# Searching among crystals that contain oxygen for a given electronic permittivity

Using LDA in Quantum ESPRESSO, we calculate the electronic permittivity of one candidate after another from 13 crystals that contain oxygen until one comes within 0.100 of 3.678. The crystal structures had been relaxed beforehand with another method, PBEsol.

Previous calculations provide the minimum direct gap of each candidate, and the table below gathers them together.

| candidate | minimum direct gap (eV) |
|---|---|
| HfSnO4 (Cmmm) | 2.3 |
| BaSb2O6 (P-31m) | 3.1 |
| Si2N2O (Cmc2_1) | 4.9 |
| TiO2 (rutile) | 1.8 |
| Mg3ZnO4 (P4/mmm) | 3.5 |
| La2SeO2 (P-3m1) | 2.4 |
| SrTiO3 (cubic perovskite) | 2.2 |
| ZrHfO4 (P-4m2) | 4.3 |
| HfTiO4 (I-4m2) | 2.5 |
| Al2O3 (R-3) | 5.8 |
| SnPbO3 (P4mm) | 2.1 |
| SrHfO3 (R3m) | 4.1 |
| BaTiB2O6 (R-3) | 2.6 |

Earlier results for crystals that contain oxygen show that those with a larger minimum direct gap mostly have a lower electronic permittivity. This guides the choice of the next candidate.

For the first candidate, Al2O3, the electronic permittivity comes out at 3.174. The result is below the target. We therefore move to a smaller minimum direct gap and take Si2N2O (4.9 eV), which gives 3.393. The last two results, taken on a straight line, point to a minimum direct gap of about 3.7 eV. We therefore take Mg3ZnO4, whose minimum direct gap of 3.5 eV is nearest, and obtain 3.708. This crystal is therefore the one we were looking for, and no further candidates need checking.